## Finding the biaxial strain in the (0001) plane that gives MnGeO3 (R3c) a chosen mean nearest-neighbour distance

The aim is to find the biaxial strain in the (0001) plane at which MnGeO3 (R3c) has a mean nearest-neighbour distance of 1.939 Å, to within 0.002 Å. Each trial setting is calculated with PBE using GPAW. Runs are available at -3.6, -2.4, -1.2 and 0 % and at no other settings.

A first calculation at 0 % returns 1.946 Å. The value obtained so far is too high. Since stretching a crystal usually moves its atoms apart, the next run uses −1.2 %, which gives 1.935 Å. We therefore have to stop without a setting that meets the target. The results for −1.2 % and 0 % bracket the target of 1.939 Å, but both miss the tolerance. −1.2 % comes closest, giving 1.935 Å. A straight line between the two results crosses the target at about −0.8 %.